Which of the crystals that contain selenium has the wanted density

Which of 13 crystals that contain selenium has a density of 6.11 g/cm³, within 0.20 g/cm³? To find out, I calculated the density with BLYP+D3(BJ) in VASP for one candidate after another. For all candidates the mean atomic mass was known beforehand, as listed here.

```
candidate	structure	mean atomic mass (u)
Li2Se	antifluorite	31
TiSe	P4/nmm	63
SnSe	rock salt	99
ZnSe	P4/nmm	72
Bi2Se3	R-3m	131
CaSe	zinc blende	60
PtSe2	CdI2 type	118
CdSe	wurtzite	96
HgSe	zinc blende	140
PbSe	CsCl type	143
YSe	rock salt	84
CdSe	rock salt	96
MgSe	rock salt	52
```

In my earlier results for crystals that contain selenium, those with a higher mean atomic mass mostly also have a higher density. I used this to guide the choice, but only within crystals that contain selenium.

I started with PbSe, whose density came out as 8.96 g/cm³. Too high. I picked CdSe (wurtzite) next, with a lower mean atomic mass of 96 u, and obtained 5.51 g/cm³. A straight line through the last two results puts the target at a mean atomic mass of about 104 u. Of the candidates left, SnSe comes nearest with 99 u, and it gave 6.02 g/cm³. That matches the target of 6.11 g/cm³ within the tolerance, which makes this crystal the one sought. The search took three runs.